**Adjusting strain along [1-100] under uniaxial stress to reach a chosen minimum direct gap in MoSeS (P-6m2)**

Aim of this series: the strain along [1-100] under uniaxial stress giving MoSeS (P-6m2) a minimum direct gap of 0.976 eV within 0.006 eV, found from runs with LDA in CP2K. Runs were possible only at -2.4, -1.6, -0.8 and 0 %.

Run 1 was made at 0 % and gave 0.893 eV.
The first run had used a setting at one end of the range, and its result was too low. Only settings on one side were left, so -0.8 % came next. It gave 0.934 eV.
A straight line through the last two runs reached the target at about -1.62 %. The nearest available setting was -1.6 %, which gave 0.977 eV.
The search ended here, since the result was inside the tolerance. Total: three runs.